Search over biaxial strain in its plane for NbSe2 (single layer). Goal: maximum zone-centre phonon frequency without LO shift 277 cm⁻¹ ± 2 cm⁻¹. Each run uses PBE in CP2K. The available settings are limited to -2.4, -1.2, 0, +1.2 and +2.4 %.

Starting at +2.4 %, the calculation gives 268 cm⁻¹. The first run used the setting at one end of the range, and its value came out too low. That leaves only the settings on one side, so 0 % is tried next. It gives 286 cm⁻¹.

By a linear estimate the target lies at about +1.2 %. The next run is at the nearest available setting, +1.2 %: 277 cm⁻¹. This meets the target of 277 cm⁻¹ within tolerance, so no further runs are needed.